We look for an effective electron mass of 0.041 mₑ, within 0.006 mₑ, among 8 crystals of space group Cm. The candidates are calculated one after the other with PBE, run in GPAW 26.7.0. These results rest on structures relaxed with LDA, which is another method than the one used here. Before we begin, it helps to see what is known. Earlier calculations give the following band gaps for the candidates.

```
candidate     band gap (eV)
Zn5CdTeSe3S2          0.861
Ga2In4As3P3           0.435
Zn5CdTe2Se3S          1.042
GaAlSb2               0.421
ScGa2PO7              4.231
Mg2Zn3O5              1.681
Al2GaInSe6            1.437
Zn5CdTe3Se3           0.854
```

We can make use of earlier results for crystals of space group Cm. In those, the band gap and the effective electron mass mostly rise together, so a larger band gap points to a larger effective electron mass. We start the search with Mg2Zn3O5 and obtain 0.255 mₑ. That is too high, so next we pick a crystal with a smaller band gap: Ga2In4As3P3, at 0.435 eV. It gives 0.040 mₑ. That value is near enough to the target, and we stop here with this crystal.